Among 8 crystals of space group I4_1md, we look for one whose elastic constant C12 comes to 171.47 GPa within 5.00 GPa, calculating the elastic constant C12 with PET-OMAD-S in UPET 0.3.1 for one candidate after another.

Previous calculations have already established the volume per atom of the candidates, and these values are listed here.

```json
[
  {"candidate": "MoP", "volume per atom (Å³)": 14.15},
  {"candidate": "SrPdTe", "volume per atom (Å³)": 26.47},
  {"candidate": "LaAlGe", "volume per atom (Å³)": 22.92},
  {"candidate": "LaAlSi", "volume per atom (Å³)": 22.25},
  {"candidate": "NbP", "volume per atom (Å³)": 15.57},
  {"candidate": "NbN", "volume per atom (Å³)": 10.68},
  {"candidate": "MgAl2Se2S2", "volume per atom (Å³)": 20.29},
  {"candidate": "NbAs", "volume per atom (Å³)": 17.21}
]
```

Earlier results for crystals of space group I4_1md show that those with a larger volume per atom mostly have a lower elastic constant C12. This guides the choice among the candidates.

The first candidate is MgAl2Se2S2, whose elastic constant C12 comes out as 51.72 GPa. As the last result is too low, we move to NbN, whose volume per atom is smaller at 10.68 Å³, and obtain 171.30 GPa. With this value inside the tolerance, the crystal in question has been found.